Using FLEUR with PBE, we calculate the minimum direct gap of 17 crystals of two elements one by one until one comes to 2.8 eV, within 0.2 eV. The crystal structures had been relaxed with LDA before these calculations. We start from the mean atomic mass of each candidate, already available and shown below.

<table>
<tr><th>candidate</th><th>mean atomic mass (u)</th></tr>
<tr><td>SrS (rock salt)</td><td>60</td></tr>
<tr><td>HfO2 (P4_2/nmc)</td><td>70</td></tr>
<tr><td>CeO2 (I4_1/amd)</td><td>57</td></tr>
<tr><td>WO3 (P6/mmm)</td><td>58</td></tr>
<tr><td>GaAs (zinc blende)</td><td>72</td></tr>
<tr><td>ZrC (zinc blende)</td><td>52</td></tr>
<tr><td>ZnTe (wurtzite)</td><td>96</td></tr>
<tr><td>CdS (rock salt)</td><td>72</td></tr>
<tr><td>SrO (rock salt)</td><td>52</td></tr>
<tr><td>HfO2 (I4_1/amd)</td><td>70</td></tr>
<tr><td>CeO2 (rutile)</td><td>57</td></tr>
<tr><td>ZrO2 (fluorite)</td><td>41</td></tr>
<tr><td>MgO (rock salt)</td><td>20</td></tr>
<tr><td>CaO (rock salt)</td><td>28</td></tr>
<tr><td>SnO2 (I4_1/amd)</td><td>50</td></tr>
<tr><td>GeTe (R3m)</td><td>100</td></tr>
<tr><td>KF (rock salt)</td><td>29</td></tr>
</table>

The choice is guided by earlier results for crystals of two elements: where the mean atomic mass is higher, the minimum direct gap is mostly smaller.

First, KF: the result is 6.8 eV. The result exceeds the target. We move to a higher mean atomic mass and take CdS (72 u), which yields 2.2 eV. Since the value is below the target, we turn to SrS, with a lower mean atomic mass of 60 u. It returns 2.8 eV. The result for SrS, 2.8 eV, is close enough to 2.8 eV. That ends the search after three runs.